### The band gap of Ga3In2AsP4 (Imm2) as a function of the biaxial strain in the (010) plane

For Ga3In2AsP4 (Imm2), the goal is a band gap of 0.43 eV within 0.03 eV, and PBE calculations in Quantum ESPRESSO 7.5 are used to find the biaxial strain in the (010) plane that achieves it. Runs were possible at -1.6, -0.8, 0, +0.8 and +1.6 % and at no other settings, which limits the question to these points.

We begin at 0 %, which yields 0.64 eV. Since the value is too high and one point gives no direction, we try +0.8 % next, which yields 0.50 eV.

Since the last change was in the right direction but too small, we go further to +1.6 % and obtain 0.37 eV. Although the results for the adjacent settings +0.8 % and +1.6 % enclose the target of 0.43 eV, both lie outside the tolerance, so the search found no suitable setting. The closest is +1.6 %, with 0.37 eV, and a straight-line estimate puts the crossing at about +1.23 %.